Which of these 10 crystals of two elements has a transverse speed of sound of 2.207 km/s, within 0.100 km/s? We calculate the transverse speed of sound for one candidate at a time, using PBEsol in the unnamed code.

Before we start, it helps to look at the mean nearest-neighbour distance of each candidate. These values come from earlier calculations:

\begin{tabular}{lrr}
\hline
candidate & structure & mean nearest-neighbour distance (Å) \\
\hline
CoRu & Cmcm & 2.3923 \\
Nb2Ni & I4/mcm & 2.5464 \\
Si7C & Pmm2 & 2.1311 \\
La2Zn & I4/mcm & 3.0290 \\
Ta8W & I4/mmm & 2.8031 \\
LiAg7 & Fm-3m & 2.8517 \\
RuO2 & Pa-3 & 1.9720 \\
TaCo2 & cubic Laves & 2.4838 \\
Ir3Si2 & P-3m1 & 2.4105 \\
V4Pd5 & I4/mmm & 2.6385 \\
\hline
\end{tabular}

To choose well, we use what earlier results show for crystals of two elements, namely that a larger mean nearest-neighbour distance mostly comes with a lower transverse speed of sound.

Our first candidate, LiAg7, gives 1.946 km/s.

We are below the target, which points to a smaller mean nearest-neighbour distance. The next candidate is Ta8W, with a mean nearest-neighbour distance of 2.8031 Å, and it gives 2.138 km/s.

That is the crystal we wanted. The search ends here.